For ZrHfS4 (single layer), the question is which biaxial strain in its plane yields a band gap of 1.479 eV within 0.030 eV. Calculations with PW91, carried out in SIESTA, provide the answer. Before these calculations, the crystal structures had been relaxed with r2SCAN. It should be kept in mind that the calculations were restricted to -3, -1.5, 0, +1.5 and +3 %.

The search opens with a run at -3 %, which gives 0.842 eV. With the extreme setting already giving too low a value, the search can only proceed in one direction. The next run therefore uses -1.5 %, and the value it gives is 1.034 eV.

A straight line through the last two runs reaches the target at about +2.0 %. The nearest available setting is +1.5 %, which gives 1.360 eV. From a linear estimate based on the last two runs, the target should lie near +2.6 %. A run at the nearest available setting, +3 %, gives 1.496 eV. This meets the target of 1.479 eV within the tolerance, which concludes the search after four runs.

All runs mentioned in this section appear in the table below, listed chronologically.

```
strain (%)  band gap (eV)
-3                  0.842
-1.5                1.034
1.5                 1.360
3                   1.496
```